## Search among crystals that contain phosphorus for a target density

The question was which of 13 crystals that contain phosphorus had a density of 8.3 g/cm³, within 0.2 g/cm³. It was answered by PBEsol calculations in GPAW, one candidate after another. Known values of mean atomic mass for the candidates are listed below.

```
candidate	structure	mean atomic mass (u)
Mg3Sb2P4	P-43m	48.93
AgP2	P2_1/c	56.61
AlIn4As2P3	Cm	72.90
TiRuP	P-62m	59.97
AlIn2P3	I-4m2	58.26
Sr2NbPTe6	P-3m1	106.47
SrPI	I4mm	81.83
Ca3SbP	Pmm2	54.59
BaPtP	P2_13	121.13
Ca3BiPO8	R3m	37.55
P2Se5	Fdd2	65.26
LiCu4As2P	P4/mmm	55.24
Mg3Ag2P2S	P4/mmm	47.83
```

For crystals that contain phosphorus, earlier results indicated that the density is mostly higher where the mean atomic mass is higher. This was used to pick candidates.

The first candidate was Mg3Ag2P2S, with a density of 4.5 g/cm³. This was too low, so a crystal with a higher mean atomic mass came next: Sr2NbPTe6, with a mean atomic mass of 106.47 u. It gave 6.0 g/cm³. Being too low, this pointed to a crystal with a higher mean atomic mass. The choice was BaPtP, with 121.13 u, and it gave 8.7 g/cm³. The search ended without a match. Based on the results obtained and the rule that guided the search, the wanted crystal was expected to have a mean atomic mass between 106.47 u and 121.13 u, but none of the untried candidates fell in that range. The closest result was that of BaPtP, at 8.7 g/cm³.